For Si2CN4 (Aea2), the biaxial strain in the (001) plane is varied until the volume per atom comes within 0.04 Å³ of 13.09 Å³, with each setting calculated in VASP 6.6.1 at the PBE level. Only the settings -2, -1, 0, +1 and +2 % are available for runs.

The search is started at 0 %, where 13.54 Å³ is found. The next setting is -2 %, since the value so far is too high and stretching a crystal usually gives it more volume. The run with -2 % returns 13.06 Å³. The search therefore ends, the target of 13.09 Å³ having been reached within the tolerance after two runs. For a result of exactly 13.09 Å³, interpolation between the runs gives a setting of approximately -1.88 %.